For SrTiO3 (cubic perovskite), we look for the pressure that gives a density of 5.67 g/cm³ (within 0.03 g/cm³). Calculations with PET-OMAD-S in UPET will tell us. Keep in mind that we cannot pick any setting we like. Runs exist for 0, 5, 10 and 20 GPa and nothing else.

The first run is at 0 GPa. It gives 5.18 g/cm³.

Physics tells us that pressure raises the density. The value is too low, so we step to 10 GPa. The result is 5.45 g/cm³.

Draw a straight line through the last two runs. It reaches the target at about 18.1 GPa. The nearest available setting is 20 GPa. It gives 5.68 g/cm³.

That is within the tolerance, so the search ends.